### How the share of Sn replaced by Ge controls the lattice parameter a of Si3Sn (Fmm2)

In this exercise we ask at which share of Sn replaced by Ge the lattice parameter a of Si3Sn (Fmm2) reaches 4.03 Å, within 0.01 Å. We answer the question with PET-MAD-S 1.6 calculations in UPET. The set of possible settings is fixed: runs can be made at 0, 33.3, 66.7 and 100 %, but not at any other value.

The first calculation, at 66.7 %, yields 3.93 Å. Because the result is too low and a single run says nothing about the direction, we add a run at 33.3 %. The result is 3.98 Å. That moved us towards the target without reaching it, so the next run is further on, at 0 %. It gives 4.02 Å. This meets the target of 4.03 Å within the tolerance, and the search is complete.